The question is which of 10 crystals of three elements has a c-axis lattice thermal conductivity at 300 K of 24 W/(m K), within 2 W/(m K). The c-axis lattice thermal conductivity at 300 K is calculated for one candidate at a time with r2SCAN in the unnamed code. For all candidates the mean atomic mass is known in advance, as shown in the following table.

```
candidate          mean atomic mass (u)
Ga3AlN4 (R3m)                     36.52
Zn3CdSe4 (P-4m2)                  78.05
Al3Ga2P5 (I-4m2)                  37.53
HfSnS4 (I-4)                      70.91
Cd6SeS5 (P3m1)                    76.14
Ga7Sb6As (R3m)                    92.40
GeSnO4 (I4_1md)                   42.56
Si3Ge3N8 (R-3m)                   29.59
Al5GaN6 (P3m1)                    24.06
Al2In3Sb5 (I-4m2)                100.72
```

Among crystals of three elements, earlier results indicate that a higher mean atomic mass usually goes with a lower c-axis lattice thermal conductivity at 300 K. That trend is used to guide the search.

The first candidate is Si3Ge3N8, and its c-axis lattice thermal conductivity at 300 K comes out at 51 W/(m K). That is too high, so the next candidate should have a mean atomic mass that is higher: HfSnS4, with 70.91 u. It gives 2 W/(m K). Being too low, this calls for a candidate with a mean atomic mass that is lower. GeSnO4, at 42.56 u, gives 24 W/(m K). Since this meets the target value 24 W/(m K), the search is finished.